The question addressed is which of 14 crystals of two elements has a minimum direct gap of 6.295 eV, within 0.200 eV. The minimum direct gap is calculated one candidate at a time with r2SCAN+D4 in the unnamed code.

For each candidate, the volume per atom has been determined in earlier calculations. These values are collected in the table below.

| candidate | structure | volume per atom (Å³) |
|---|---|---|
| MgSe | R3m | 26.0 |
| MgF2 | rutile | 10.8 |
| In2Te5 | I4/m | 34.9 |
| ZnTe | R3m | 28.2 |
| GaSe | Pnnm | 25.8 |
| Ga2O3 | Cmcm | 9.1 |
| CdSe | P6_3mc | 28.5 |
| Li2O | antifluorite | 7.9 |
| CdTe | wurtzite | 34.8 |
| MgTe | R3m | 33.4 |
| ZnSe | P6_3mc | 22.5 |
| HgTe | P3_221 | 31.5 |
| BP | wurtzite | 11.6 |
| InSe | P6_3/mmc | 29.9 |

In choosing candidates, use is made of earlier results for crystals of two elements, in which a smaller minimum direct gap was mostly found where the volume per atom was larger. A first calculation was made for InSe, giving 0.882 eV. Since the result was too low, Li2O was chosen next for its smaller volume per atom of 7.9 Å³. A value of 6.268 eV was obtained. The result matches the target, 6.295 eV, and this crystal is accepted. The search is completed after two runs.